## The volume per atom of WO3 (Cmcm) as a function of strain along [100] under uniaxial stress

The question is which strain along [100] under uniaxial stress gives WO3 (Cmcm) a volume per atom of 14.266 Å³, within 0.010 Å³. Runs at several settings with PBE in the unnamed code answer it. For reference, the available settings are -3, -2, -1 and 0 %, and no others.

The first run, at 0 %, gives 14.358 Å³. It is known that stretching a crystal usually gives it more volume. With the current value too high, the next setting to try is −2 %, which yields 14.236 Å³. The target lies between the results at −2 % and 0 %, so the next run is at −1 %, between the two. It gives 14.298 Å³. Between −2 % and −1 %, two adjacent settings, the result passes the target of 14.266 Å³ without landing within the tolerance. The nearer one is −2 %, which gives 14.236 Å³. A linear estimate places the target at about −1.5 %.